Among 12 arsenic-doped crystals, one is sought whose change in volume per atom equals 1.2 % within 0.1 %. Each candidate is calculated in turn with PET-OMat-S+D3(BJ) in UPET 0.3.1.

The table below lists the distance to the site's neighbours of each candidate, taken from earlier calculations.

| candidate | crystal structure | defect | mean distance to neighbours (Å) |
|---|---|---|---|
| ZrHfSnSe6 | P3m1 | As-doped, cell of 36 atoms | 2.66 |
| Te | P3_221 | As-doped, +1% biaxial strain in the (0001) plane, cell of 27 atoms | 2.77 |
| WMo3Se3S5 | Pm | As-doped, cell of 24 atoms | 2.57 |
| Ba3ZnN2O | P4/mmm | As-doped, cell of 28 atoms | 2.20 |
| Sn2SeS3 | P3m1 | As-doped, cell of 24 atoms | 2.69 |
| SrSi2 | P4_332 | As-doped, cell of 24 atoms | 2.49 |
| Zn3CdS4 | P3m1 | As-doped, cell of 32 atoms | 2.49 |
| In2SeS | P-6m2 | As-doped, cell of 32 atoms | 2.60 |
| MoSeS | P-6m2 | As-doped, cell of 24 atoms | 2.56 |
| SiGe7 | P3m1 | As-doped, cell of 72 atoms | 2.49 |
| GaInSb2 | P1 | As-doped, cell of 36 atoms | 2.59 |
| W3MoSe8 | Pmm2 | As-doped, cell of 24 atoms | 2.56 |

In earlier results for arsenic-doped crystals, those with a larger distance to the site's neighbours mostly had a smaller change in volume per atom. The search relies on this trend when choosing candidates. Starting with As-doped Ba3ZnN2O, the search obtains a change in volume per atom of 4.9 %. The result lies above the target, so the search turns to As-doped SrSi2, whose distance to the site's neighbours of 2.49 Å is larger. Its calculated value is 1.2 %. This crystal meets the target of 1.2 % within the tolerance, and the search ends after two runs.